A target elastic constant C11 among crystals that contain oxygen

Which of 9 crystals that contain oxygen has an elastic constant C11 of 111.33 GPa, within 7.00 GPa? We calculate the elastic constant C11 for one candidate at a time with SevenNet-l3i5 in SevenNet. The table below shows the formation energy of each candidate, as found in earlier calculations.

| candidate | structure | formation energy (eV/atom) |
|---|---|---|
| ZnIn2GeO6 | R-3 | -1.477 |
| LaNbSi2O8 | I-4m2 | -2.755 |
| LaTaTe2O2 | R-3m | -1.488 |
| Sc6In2O | Fm-3m | -0.997 |
| Ba3HfTi2O9 | P-3m1 | -3.177 |
| Sr3Nb2SnO9 | P4/mmm | -2.556 |
| NbCuO3 | R-3c | -1.798 |
| LaYAl2O6 | Fm-3m | -3.244 |
| LaScTaNbO8 | I-4 | -3.061 |

Among crystals that contain oxygen, those with a higher formation energy mostly have a lower elastic constant C11, according to earlier results. The search follows this.

We start with LaYAl2O6, which gives 323.73 GPa. The result exceeds the target, so a higher formation energy is needed. ZnIn2GeO6 has -1.477 eV/atom and gives 259.26 GPa. We need to come down, so we choose Sc6In2O, whose formation energy is higher, at -0.997 eV/atom. This gives 109.53 GPa. That matches the target of 111.33 GPa. The search ends here.